Which biaxial strain in the (010) plane brings the volume per atom of Ni2Pd (Immm) to a set value

At which biaxial strain in the (010) plane does Ni2Pd (Immm) have a volume per atom of 12.433 Å³, within 0.020 Å³? To find out, we run MEAM calculations in LAMMPS 22 Jul 2025 at several settings. Calculations are available only at -2, -1, 0, +1 and +2 %, so the answer has to be chosen from among these settings.

The first run, at -2 %, gives 12.261 Å³.

We know that stretching a crystal usually gives it more volume. With the value so far too low, this tells us to continue with 0 %, and that run yields 12.424 Å³.

This is within the tolerance, so the search ends here after two runs.